At which pressure does the mean nearest-neighbour distance of HfWO5 (I4mm) reach 1.8674 Å, within 0.0010 Å? Calculations with PBE in Quantum ESPRESSO are used to answer this question. Calculations are available only at the following settings: 0, 1.5, 3, 4.5 and 6 GPa.

An initial run is made at 0 GPa, and it gives 1.8798 Å. It is well established that pressure usually brings the atoms closer together. As the current result was too high, the setting 1.5 GPa was the sensible next choice, and it returned 1.8736 Å. The two latest results, joined by a straight line, suggest about 3.0 GPa. At 3 GPa, the closest available value, the calculation gives 1.8677 Å. The result falls within the tolerance, which concludes the search.

The following table summarises each of these runs in turn, from the first to the last.

| pressure (GPa) | mean nearest-neighbour distance (Å) |
|---|---|
| 0 | 1.8798 |
| 1.5 | 1.8736 |
| 3 | 1.8677 |